This section follows a search for the strain along [1-100] under uniaxial stress that gives TaSe2 (P6_3/mmc) a density of 8.031 g/cm³, within 0.010 g/cm³, the density being calculated with rVV10 in the unnamed plane-wave code. It should be kept in mind that the available settings are restricted to -2.4, -1.2, 0, +1.2 and +2.4 %, and no calculation can be performed between or beyond them.

A first calculation at 0 % yields 8.137 g/cm³.
It is known that stretching a crystal usually lowers its density. With the current value too high, this fixes the side on which the search must continue, and the run with +2.4 % returned 8.029 g/cm³.
With this value inside the tolerance, the search comes to an end.
An interpolation between the runs places the point of exactly 8.031 g/cm³ at about +2.36 %.